The question here is at which biaxial strain in the (0001) plane the band gap of Mg3Sb2 (P-3m1) comes within 0.01 eV of 0.65 eV. I answered it with r2SCAN calculations in the unnamed plane-wave code. Only the settings -2.25, -1.5, -0.75 and 0 % are open to calculation here.

At 0 %, the first run gives 0.60 eV.

My first run used a setting at one end of the range, and its value came out too low. That leaves only the settings on one side, so I ran -1.5 % next. It gives 0.65 eV.

That result lies close enough to the target of 0.65 eV, and the search stops after two runs.